# Crystals that contain tin: search for a set band gap

The aim was to find which of 11 crystals that contain tin had a band gap of 2.01 eV, within 0.10 eV. The band gap was calculated with HSE06 in VASP 6.6.1, one candidate at a time. Before these calculations, all structures had been relaxed using PBEsol. The candidates and their known values of mean atomic mass were as follows.

```
candidate            mean atomic mass (u)
Rb2GeSnBr6 (P4/mmm)                 84.17
Si2Ge3Sn (Cmc2_1)                   65.46
ZnHgSnSeS3 (P1)                     79.98
PtSnS (P2_13)                      115.28
HfTiSn2O6 (P4/mmm)                  55.98
Si4GeSnN8 (Pm)                      29.70
CsRbSnI2Br4 (I-4m2)                101.17
CdSnTeSe (P4mm)                    109.42
BaSrTiSnO6 (P4mm)                   48.75
Sn3Te2Se (P-3m1)                   115.05
Ge2Sn2TeSeS2 (P1)                   81.67
```

In earlier results for crystals that contain tin, those with a higher mean atomic mass had mostly shown a smaller band gap. The candidates were selected on this basis. The first candidate, BaSrTiSnO6, gave a band gap of 3.38 eV. This was too high, so a crystal with a higher mean atomic mass came next: ZnHgSnSeS3, with 79.98 u. It gave 2.07 eV. This crystal met the tolerance, and the search stopped after two runs.